Using GPAW 26.7.0 with LDA, we calculate the band gap of 9 crystals of space group C2 one by one until one comes to 1.18 eV, within 0.10 eV. The crystal structures had been relaxed with r2SCAN before these calculations. The table below lists the mean atomic mass of each candidate, which is already known:

<table>
<tr><th>candidate</th><th>mean atomic mass (u)</th></tr>
<tr><td>La2TaNbO8</td><td>57</td></tr>
<tr><td>Ga5As2P3</td><td>59</td></tr>
<tr><td>Sc3Ga2InN6</td><td>39</td></tr>
<tr><td>K2TaNbO6</td><td>45</td></tr>
<tr><td>Li2TaNbO6</td><td>38</td></tr>
<tr><td>AlIn3Sb2P2</td><td>85</td></tr>
<tr><td>Si3Ge5Sn2</td><td>68</td></tr>
<tr><td>MgZnCd2Hg2Te6</td><td>123</td></tr>
<tr><td>Na2TaNbO6</td><td>42</td></tr>
</table>

Among crystals of space group C2, a higher mean atomic mass has mostly gone with a smaller band gap in earlier results, and the search uses this as a guide.

1. The calculation for Si3Ge5Sn2, the first candidate, yields a band gap of 0.36 eV.
2. Too low. The next choice is La2TaNbO8, whose mean atomic mass of 57 u is lower, and its result is 3.70 eV.
3. From the last two results, a linear estimate points to a mean atomic mass of roughly 65 u. Among those left, Ga5As2P3 is closest with 59 u. It returns 1.13 eV.

That meets the target of 1.18 eV within the tolerance. The search ends here, after three runs.